We sought the biaxial strain in the (0001) plane at which the in-plane stress of SnPbAs2 (R3m) reaches 0.6 GPa, within 0.1 GPa, using PBE+D3(BJ) calculations in Quantum ESPRESSO 7.5. Runs can be carried out only at -1.6, -0.8, +0.8 and +1.6 %, with no intermediate settings.

The first run, at −1.6 %, gives −1.2 GPa. So far the value is too low. It is known that more stretching needs more tensile stress, and the search therefore continues with −0.8 %, for which we obtain −0.6 GPa. The linear estimate based on the last two runs is about +0.80 %, and the closest setting that can be used, +0.8 %, gives 0.6 GPa. The value is within the tolerance, which ends the search.